Target volume per atom of PdPtSiGe (Pm): search over strain along [001] under uniaxial stress

Which strain along [001] under uniaxial stress gives PdPtSiGe (Pm) a volume per atom of 15.573 Å³, within 0.009 Å³? This is determined with r2SCAN in VASP 6.6.1. No settings other than -3.6, -2.4, -1.2 and 0 % are available for runs.

Starting at 0 % gives 15.642 Å³. So far the result is too high, and because stretching a crystal usually gives it more volume, the search moves to -1.2 %: 15.576 Å³. The result is within the tolerance, and the search stops.